Goal: a mean nearest-neighbour distance of 2.092 Å, to within 0.030 Å. The candidates are 14 crystals of space group R-3c that contain oxygen. PBE calculations in VASP are run for one at a time. The mean atomic mass of each candidate is already known:

| candidate | mean atomic mass (u) |
|---|---|
| ScBO3 | 20.8 |
| GaBO3 | 25.7 |
| PrTiO3 | 47.4 |
| Cs6I4O | 120.1 |
| CdCO3 | 34.5 |
| Sr4PdO6 | 50.3 |
| CaCO3 | 20.0 |
| Ti2O3 | 28.7 |
| LuYO3 | 62.4 |
| Rb3CuO2 | 58.7 |
| CuIrO3 | 60.8 |
| YBO3 | 29.5 |
| FeBO3 | 22.9 |
| GaBiO3 | 65.3 |

A rule from earlier results applies to crystals of space group R-3c that contain oxygen. Those with a higher mean atomic mass mostly have a larger mean nearest-neighbour distance. So the mean atomic mass guides the choice. Candidate one is Rb3CuO2. Its calculated mean nearest-neighbour distance is 2.371 Å. Too high. We move to a lower mean atomic mass and pick PrTiO3 (47.4 u). The result is 2.090 Å. Close enough. This is the crystal with a result near 2.092 Å, and no more candidates are needed.